The task is to determine the biaxial strain in the (001) plane that brings the density of C (diamond) to 3.31 g/cm³ within 0.01 g/cm³. All runs use vdW-DF-cx in VASP 6.6.1. Runs are available only at the following settings: 0, +1.2, +2.4 and +3.6 %.

At 0 %, the first result is 3.52 g/cm³.

The current value is too high. Since stretching a crystal usually lowers its density, the next run uses +1.2 %. It gives 3.44 g/cm³.

Drawing a straight line through the last two points puts the target near +3.1 %. The run at +3.6 %, the closest available setting, gives 3.31 g/cm³.

The result meets the target of 3.31 g/cm³ within tolerance. The search ends after three runs.